Using VASP with PBE+D3(BJ), we search for the strain along [1-100] under uniaxial stress at which NbW3Se7S (P3m1) has a density of 8.48 g/cm³, to within 0.01 g/cm³. Runs can be done at -1, 0, +1 and +2 %, but not at any setting in between or beyond.

The first run, at 0 %, gives 8.58 g/cm³.
So far the value is too high. Since stretching a crystal usually lowers its density, the next setting to try is +1 %, which gives 8.53 g/cm³.
Drawing a straight line through the last two points puts the target near +2.0 %, so we run at +2 %, the closest setting available, and get 8.48 g/cm³.
That meets the target of 8.48 g/cm³. The search is complete after three runs.